Screening crystals that contain barium by formation energy

Among 11 crystals that contain barium, which has a formation energy of −0.9899 eV/atom? We accept a deviation of 0.1000 eV/atom. The formation energy comes from PBE calculations in VASP, one candidate at a time. The table below shows the volume per atom of each candidate, as found in earlier calculations.

| candidate | volume per atom (Å³) |
|---|---|
| BaRu2PbO6 (Imm2) | 13.03 |
| BaMnO3 (cubic perovskite) | 12.10 |
| Ba4CdHgSn2 (R-3m) | 38.63 |
| Ba2Pd4Sb3P (P4mm) | 25.01 |
| Ba2SnPbAs2I2 (Pmm2) | 51.09 |
| BaCaZr2O6 (Cmmm) | 14.47 |
| Ba4CaO5 (I4/mmm) | 20.83 |
| BaSc2ZrO6 (R32) | 13.63 |
| BaHfSb2S2 (P4mm) | 26.09 |
| KBa6Sc (P-6m2) | 56.36 |
| BaSr3F8 (Pm-3m) | 17.65 |

Earlier results on crystals that contain barium show volume per atom and formation energy rising together in most cases. So a larger volume per atom points to a higher formation energy. Starting with Ba4CdHgSn2, we obtain −0.5845 eV/atom. The value is too high. Next comes BaHfSb2S2, whose volume per atom is smaller, at 26.09 Å³. It gives −0.9701 eV/atom. This is the crystal we looked for.